For HfSeS (P3m1), the density should reach 6.852 g/cm³, within 0.030 g/cm³. The biaxial strain in the (0001) plane needed is found with PBE+D3(BJ) in GPAW. The choice is limited to -3, -1.5, 0, +1.5 and +3 %, since runs are possible only there.

The first run, at 0 %, gives 7.009 g/cm³.
The value so far is too high. Since stretching a crystal usually lowers its density, the next setting is +3 %, which gives 6.695 g/cm³.
Through the last two results, a straight line meets the target at about +1.5 %, so the next run is at +1.5 %. It gives 6.846 g/cm³.
The result is within the tolerance, and no further run is needed.